Task: find which of 12 crystals of space group R3m has an elastic constant C11 of 73.51 GPa, within 3.00 GPa. The elastic constant C11 is calculated for one candidate at a time, with PBEsol in VASP 6.6.1.

The table lists the volume per atom for each candidate, from earlier calculations.

```
candidate    volume per atom (Å³)
Zn3Cd2Te2S3                24.764
BeHgS2                     19.274
MgGaInSe4                  25.283
LiAsSe2                    20.611
Tl3SbO3                    20.526
In5Sb3As2                  32.032
CuAuI2                     29.177
WMoC                       12.212
Mg4HgS5                    23.111
Li3VTe3S                   30.523
InBAs2                     20.413
MgZnCd2Se4                 26.242
```

The choice follows a trend seen in earlier results. For crystals of space group R3m, those with a larger volume per atom mostly have a lower elastic constant C11. LiAsSe2 is calculated first and gives 98.80 GPa. Too high. We choose Mg4HgS5, with a larger volume per atom of 23.111 Å³. It gives 84.27 GPa. Linear estimate from the last two results: volume per atom near 24.962 Å³. Closest remaining candidate: Zn3Cd2Te2S3, at 24.764 Å³. Result: 75.15 GPa. The target was 73.51 GPa. This crystal meets it, so the search stops.